## The minimum direct gap of Si (diamond) as a function of thickness of a hydrogen-capped film with (001) faces: locating a target value

Our question concerns Si (diamond): which thickness of a hydrogen-capped film with (001) faces yields a minimum direct gap of 2.3 eV within 0.1 eV? We proceed by running LDA calculations in SIESTA 5.4.2. Since calculations could be done at 4.1, 6.8, 9.6 and 12.3 Å only, the question must be answered among these values.

We begin at 12.3 Å and obtain 1.0 eV.

9.6 Å comes next, because the first run sat at an extreme of the range and fell short. It gives 1.2 eV.

We are closer but not there yet. Going further, to 6.8 Å, yields 1.5 eV.

That was in the right direction but fell short, so the next run is at 4.1 Å, further along, which gives 2.3 eV.

This is within the tolerance, so the search ends here.